Debye temperature of crystals that contain lithium: search for a target value

To find which of 14 crystals that contain lithium has a Debye temperature of 380.4 K within 20.0 K, candidates are calculated singly with PBE in VASP 6.6.1. The following values of mean nearest-neighbour distance come from earlier calculations on the candidates.

```
candidate,mean nearest-neighbour distance (Å)
LiBeAs (P6_3/mmc),2.42
LiTa2AgO6 (Cmmm),2.10
Li3As (Fm-3m),2.65
Ba2Li2AsP (Pmm2),2.85
NaLi3Br4 (Pm-3m),2.83
LiAl5S8 (F-43m),2.33
Li3P (Fm-3m),2.57
Li2MgHg (P4/mmm),2.98
CsLiCrO4 (F-43m),1.95
LiMg2Ag3 (P-3m1),2.82
LiMgPd2 (Heusler),2.68
LiAlC (P6_3/mmc),2.20
Li2LaAl (Heusler),3.02
Li4ZnCd3P4 (P-43m),2.58
```

For crystals that contain lithium, earlier results link the mean nearest-neighbour distance to the Debye temperature: where the mean nearest-neighbour distance is larger, the Debye temperature is mostly lower. The choice of candidates follows this.

LiAl5S8 comes first and gives a Debye temperature of 481.8 K. This is too high, so a crystal with a larger mean nearest-neighbour distance is next: Li4ZnCd3P4, at 2.58 Å. It gives 381.5 K. This crystal satisfies the target, and no further candidates are needed.